This search looks for the pressure giving AlB3As2N2 (Pmm2) a lattice parameter c of 5.4603 Å, with a tolerance of 0.0030 Å. Each run is a rev-vdW-DF2 calculation in VASP. We can run at 0, 2, 4 and 6 GPa and at no other settings.

A first calculation at 0 GPa comes out at 5.4991 Å. 4 GPa was chosen next because pressure usually shortens the lattice parameters and the last value was too high. It comes out at 5.4692 Å. By a linear estimate the target sits at about 5.2 GPa, so the next run is at the nearest available setting, 6 GPa. Result: 5.4548 Å. Closing this one unmatched. 6 GPa is the closest result (5.4548 Å), but like its neighbour it sits outside the tolerance. Since 5.4603 Å lies between the results for 4 GPa and 6 GPa, a straight-line estimate puts it at about 5.2 GPa.